**MgO (rock salt): the share of O replaced by S required for a given mean nearest-neighbour distance**

Calculations with PBE+D3(BJ) in CP2K were used to find the share of O replaced by S at which MgO (rock salt) has a mean nearest-neighbour distance of 2.27 Å, within 0.02 Å. Only 0, 25, 50 and 100 % are available as settings for these runs.

The search was started at 50 %, where 2.39 Å was obtained. Too high a value was obtained, and one run does not show which way to go. A second run at 0 % gave 2.12 Å. By a linear estimate through the last two runs, about 28 % would be needed. At 25 %, the nearest setting available, 2.28 Å was obtained. The target of 2.27 Å is met within the tolerance, so no further runs were needed.

For reference, the runs are collected in the table below, in order of execution.

| share replaced (%) | mean nearest-neighbour distance (Å) |
|---|---|
| 50 | 2.39 |
| 0 | 2.12 |
| 25 | 2.28 |